## The elastic constant C11 of crystals that contain oxygen and the search for a target value

We look among 15 crystals that contain oxygen for one with an elastic constant C11 of 308 GPa, within 9 GPa. The elastic constant C11 is calculated with PBE in the unnamed plane-wave code, one candidate after another. For each candidate, the volume per atom is already known from earlier calculations, and we list it below.

| candidate | volume per atom (Å³) |
|---|---|
| MgCuO3 (R-3) | 10.1 |
| Ba2ZrSnO6 (P4/mmm) | 14.8 |
| NbPO5 (P4/nmm) | 12.7 |
| SrCd3O4 (Pm-3m) | 14.5 |
| LiInAg6O4 (R-3m) | 18.6 |
| Y2O3 (R-3c) | 14.8 |
| TiRuO4 (P-42_1m) | 10.7 |
| MgZnSiGeO6 (R3) | 9.7 |
| Y2ScAlO6 (P-6m2) | 12.9 |
| MnCoO3 (R-3) | 9.6 |
| Mg2HfSnO6 (R3) | 11.6 |
| Al2O3 (R-3) | 9.2 |
| ZnInTlO4 (R3m) | 14.2 |
| AlGaO3 (R32) | 9.4 |
| HfCoO3 (R-3) | 11.7 |

The search is guided by a trend seen in earlier results for crystals that contain oxygen, namely that those with a larger volume per atom mostly have a lower elastic constant C11. For Y2ScAlO6, the first candidate, the calculation yields 242 GPa. This is too low, so the next candidate should have a smaller volume per atom. We take TiRuO4, with a volume per atom of 10.7 Å³, and obtain 301 GPa. Since the result falls within the tolerance, the search ends with this crystal.